**Finding the biaxial strain in the (0001) plane that gives TaNbCo12Mo2 (P-6m2) the wanted mean nearest-neighbour distance**

For TaNbCo12Mo2 (P-6m2), I'm looking for the biaxial strain in the (0001) plane that gives a mean nearest-neighbour distance of 2.496 Å ± 0.001 Å, using PBE in VASP 6.6.1. The runs are limited to the following settings: -0.5, 0, +0.5 and +1 %.

At 0 % the result is 2.489 Å. Stretching a crystal usually moves its atoms apart. Given that the value is too low, +0.5 % is the sensible next setting, and it gives 2.496 Å. That is within the tolerance, so the search stops here.